A mean nearest-neighbour distance of 2.47 Å, within 0.01 Å, is targeted for AlAgSiTe4 (I-4) by varying the share of Te replaced by Se. All runs were made in the unnamed plane-wave code with PBEsol. It should be kept in mind that calculations are possible at 0, 25, 50, 75 and 100 % and at no other settings.

At 0 %, a value of 2.58 Å is obtained.
The first run was made at an extreme of the available settings, and its result was too high. Only settings on one side therefore remain, so 50 % was tried next. This gave 2.44 Å.
The results at 0 % and 50 % bracket the target. A run at 25 %, between the two, yields 2.47 Å.
That lies within the tolerance, and no further runs were needed.